Exercise: at which strain along [100] under uniaxial stress does the volume per atom of WMoN2 (Imm2) reach 9.850 Å³, within 0.005 Å³? Calculations with PBEsol in VASP answer this. Runs are possible only at -1, -0.5, 0, +0.5 and +1 %.

Start at +0.5 %: the result is 9.910 Å³. Because stretching a crystal usually gives it more volume, a result that is too high calls for 0 % next. It gives 9.884 Å³. Drawing a straight line through the last two points puts the target near -0.65 %. We run the nearest setting, -0.5 %, and get 9.860 Å³. The last step pointed the right way but stopped short. At -1 %, further on, the result is 9.834 Å³. No setting meets the tolerance. The target 9.850 Å³ lies between the results for the neighbours -1 % and -0.5 %, but neither is close enough. The nearer is -0.5 %, with 9.860 Å³, and a straight line between the two reaches 9.850 Å³ at about -0.69 %.